Which of 16 films with (001) faces had an ionisation energy of 6.17 eV, within 0.30 eV? To find out, we calculated the ionisation energy of one candidate at a time, using HSE06@PBE in GPAW 26.7.0. Before these calculations, the crystal structures had been relaxed with r2SCAN.

Before starting, we collected the band gap of every candidate from earlier calculations, as shown in the following table.

\begin{tabular}{lrrr}
\hline
candidate & crystal structure & film & band gap (eV) \\
\hline
SiGe2(001) & C2/c & 9.7 Å, H-capped & 1.6 \\
MgSe(001) & rock salt & 5.4 Å & 3.3 \\
NbAlO4(001) & C2/m & 6.2 Å & 5.7 \\
NaCl(001) & rock salt & 14.0 Å & 6.4 \\
InAlN2(001) & – & 8 Å, In at the surface & 1.1 \\
SrZrO3(001) & Pnma & 8.6 Å & 5.2 \\
Si(001) & diamond & 6.8 Å, H-capped & 2.4 \\
AgCl(001) & rock salt & 10.9 Å & 2.6 \\
HfO2(001) & P2\_1/c & 13.1 Å & 5.5 \\
Al2Ge2O7(001) & C2/c & 9.1 Å & 5.4 \\
PbSe(001) & rock salt & 12.4 Å & 1.4 \\
Na4ZnCdS4(001) & I222 & 10.9 Å & 3.1 \\
SiGeO4(001) & P2\_1 & 14.1 Å & 4.9 \\
MgGeO3(001) & Pnma & 5.0 Å & 3.9 \\
NaBiF6(001) & Fm-3m & 13.0 Å & 5.3 \\
NaBF4(001) & Cmcm & 6.9 Å & 10.0 \\
\hline
\end{tabular}

We used a trend seen in earlier results for films with (001) faces: those with a larger band gap mostly had a higher ionisation energy. This guided which candidate we picked.

Our first calculation was for Na4ZnCdS4(001), which gave 5.57 eV. Since the value was too low, the next candidate needed a larger band gap. We took MgGeO3(001) (3.9 eV), which gave 7.49 eV. A straight line through the last two results put the target at a band gap of about 3.3 eV. Of the candidates left, MgSe(001) came nearest (3.3 eV), and it gave 6.11 eV. This was the crystal we had been looking for, so the search stopped here.